Screening crystals of space group Pm for a wanted density

Among 10 crystals of space group Pm, the goal is a density of 6.799 g/cm³, within 0.080 g/cm³. Candidates are calculated individually with rev-vdW-DF2 using VASP 6.6.1.

As a guide, the mean atomic mass of all candidates is listed here.

| candidate | mean atomic mass (u) |
|---|---|
| Mo4TeSe3S4 | 73 |
| ZrMoTe3Se | 108 |
| BiSb3Se5S | 100 |
| WMoTeS3 | 84 |
| InSbSe | 105 |
| Mo3TeO12 | 38 |
| AlB5N6 | 14 |
| Sn4Te2Se3S2O | 87 |
| GeSnTeSe | 99 |
| Ta3WTe7S | 138 |

In crystals of space group Pm, the mean atomic mass and density have tended to move together in earlier results: a higher mean atomic mass mostly means a higher density. That guides the search.

First up is Mo4TeSe3S4, and its density is 6.150 g/cm³. The value is below the target. A crystal with a higher mean atomic mass is needed, so I took Sn4Te2Se3S2O (mean atomic mass of 87 u), and it gives 5.731 g/cm³. Sn4Te2Se3S2O does not follow the rule of thumb: its result is further from the target. So other factors besides the mean atomic mass play a role. Since the result is too low, I moved to a crystal with a higher mean atomic mass, namely ZrMoTe3Se (108 u), which gives 6.777 g/cm³. So this is the one, and the search ends after three runs.